**Search over biaxial strain in the (001) plane for a target volume per atom in AgTe (Pnma)**

We have been determining, by calculation with PBE in VASP, which biaxial strain in the (001) plane gives AgTe (Pnma) a volume per atom of 27.106 Å³ to within 0.030 Å³. The calculations could only be carried out at -3.6, -2.4, -1.2 and 0 %, so the answer has to be read from these settings.

At 0 %, the first calculation returned 27.347 Å³.

Since stretching a crystal usually gives it more volume, and the value found so far was too high, the search shifted to -1.2 %, where the result was 27.109 Å³. Since this is within the tolerance, the search was complete.